To pin down the biaxial strain in the (001) plane at which Mo2Se3S (Pmn2_1) had a band gap of 0.841 eV, within 0.008 eV, a series of optB88-vdW runs was made in CP2K 2026.2. Before these calculations, the crystal structures had been relaxed with r2SCAN+D3(BJ). Only a fixed set of settings was available for the simulations: -2.4, -1.6, -0.8 and 0 %.

The initial run was made at -2.4 % and gave 0.935 eV.

Since the first run, at one end of the settings, had landed too high, the remaining candidates all lay on one side of it. The calculation at -0.8 % followed and returned 0.862 eV.

A linear estimate from the last two runs put the target near -0.34 %, so the run was made at 0 %, the closest setting available. It gave 0.822 eV.

No setting hit the mark. The neighbours -0.8 % and 0 % bracketed 0.841 eV, yet both missed by more than the tolerance allowed. Of the two, 0 % came closest, with 0.822 eV, and a straight line through both results crossed the target near -0.38 %.